This search looked for a crystal among 11 crystals of space group P-6m2 that contain zirconium with an elastic constant C12 of 35 GPa, within 4 GPa. The elastic constant C12 was computed one candidate at a time, with PET-OMat-S in UPET. The table below lists the mean nearest-neighbour distance of each candidate, taken from earlier calculations.

```
candidate    mean nearest-neighbour distance (Å)
LiZr4AlC2                                   2.51
ZrHfFe4                                     2.60
BaSc2Zr                                     3.22
ZrNb4C2N3                                   2.25
ZrWSi2                                      2.49
Zr6AlSiC4                                   2.40
MgZrCu2O4                                   2.07
ZrCo6Si2Ge4                                 2.42
ZrHfInC                                     2.51
Zr3Hf2Pb                                    3.14
ZrNi6Si4                                    2.32
```

Earlier results for crystals of space group P-6m2 that contain zirconium showed that those with a larger mean nearest-neighbour distance mostly had a lower elastic constant C12, and this was used to guide the choice of candidates. The first candidate was ZrHfInC, with a calculated elastic constant C12 of 65 GPa. Since the result was above the target, I moved to a larger mean nearest-neighbour distance and took ZrHfFe4 (2.60 Å). This gave 57 GPa. This was too high, so a crystal with a larger mean nearest-neighbour distance was chosen next: Zr3Hf2Pb, whose mean nearest-neighbour distance was 3.14 Å. It gave 74 GPa. For Zr3Hf2Pb, the result went the wrong way, against the rule of thumb. The mean nearest-neighbour distance was therefore not the whole story, and the search continued. To bring the value down, a candidate with a larger mean nearest-neighbour distance was needed. The choice was BaSc2Zr, at 3.22 Å, and its result was 34 GPa. This was the crystal that was being looked for, so the search ended.